In this exercise, the band gap of 12 crystals that contain tin is calculated candidate by candidate with SCAN in VASP, until one is found at 3.116 eV within 0.100 eV. All structures entered the calculations in the form obtained from an earlier relaxation with r2SCAN.

Each candidate's mean atomic mass is known already, and the table below lists it.

| candidate | mean atomic mass (u) |
|---|---|
| Si5SnC6 (Pm) | 27.6 |
| TiSnSe4 (Cmmm) | 80.4 |
| Si2GeSnO8 (P3m1) | 31.3 |
| Si5Ge5SnC (Pm) | 52.9 |
| La3AgSnS7 (P6_3) | 72.3 |
| Ba4Hf2TiSnO12 (I4/mmm) | 63.2 |
| In5Ag4Sn3 (Cm) | 113.5 |
| AgSn (NiAs type) | 113.3 |
| MgSn2Pb3Se6 (P3m1) | 113.1 |
| HfSiSn2O8 (C2/m) | 47.7 |
| CuSn4 (Ccce) | 107.7 |
| CaSn2PbO6 (P4/mmm) | 58.1 |

The choice is guided by a tendency seen in earlier results for crystals that contain tin: a higher mean atomic mass mostly goes with a smaller band gap.

Starting with CuSn4, we obtain 0.000 eV. Since the value is too low, the next candidate should have a lower mean atomic mass. We choose HfSiSn2O8 (47.7 u), which gives 3.072 eV. The value is within the tolerance of the target, and this crystal is the one sought.